We want to find, among 13 crystals that contain niobium, one whose formation energy is -0.39 eV/atom to within 0.04 eV/atom. Each candidate is calculated in turn with PBE in CP2K.

The table below collects the mean nearest-neighbour distance for every candidate, taken from earlier calculations.

| candidate | mean nearest-neighbour distance (Å) |
|---|---|
| NbB (Cmcm) | 2.1525 |
| Li3NbTe2S2 (Cmm2) | 2.4579 |
| Ta2NbCN2 (P3m1) | 2.2228 |
| NbMo (P2/m) | 2.7294 |
| Ti2TaNbSi4 (Pmmm) | 2.5804 |
| TiNb (Pmmn) | 2.7399 |
| NbP (Cmcm) | 2.5139 |
| Hf2Nb2WN5 (Immm) | 2.2097 |
| HfNbGe4 (F222) | 2.7022 |
| Nb5SbO6 (I4/mmm) | 2.1009 |
| NbAsI (Cm) | 2.6370 |
| NbMo2 (CdI2 type) | 2.7718 |
| TaNb3Bi2As2 (Pmm2) | 2.7319 |

To pick candidates, we rely on what earlier results for crystals that contain niobium show: those with a larger mean nearest-neighbour distance mostly also have a higher formation energy. For NbMo, the first candidate, the calculation yields -0.07 eV/atom. That is too high, so a crystal with a smaller mean nearest-neighbour distance is next: Ti2TaNbSi4, whose mean nearest-neighbour distance is 2.5804 Å. It gives -0.39 eV/atom. This crystal meets the tolerance, and the search closes after two runs.